**Reaching a target volume per atom in AlInAsP (Pmm2) by varying the biaxial strain in the (001) plane**

Which biaxial strain in the (001) plane gives AlInAsP (Pmm2) a volume per atom of 24.173 Å³, within 0.030 Å³? We find out by calculation with PBEsol in VASP 6.6.1. Runs are available only at -1.5, -0.75, 0, +0.75 and +1.5 %.

The first run, at +1.5 %, gives 24.334 Å³. So far the value is too high. We know that stretching a crystal usually gives it more volume. The search therefore moves to 0 %. The result is 24.025 Å³. A straight line through the last two runs reaches the target at about +0.72 %. The nearest available setting is +0.75 %. It gives 24.183 Å³. The result is close enough to 24.173 Å³. The search is complete after three runs.

The runs above are summarized in the table below. They appear in the order in which they were made.

\begin{tabular}{lr}
\hline
strain (\%) & volume per atom (Å³) \\
\hline
1.5 & 24.334 \\
0 & 24.025 \\
0.75 & 24.183 \\
\hline
\end{tabular}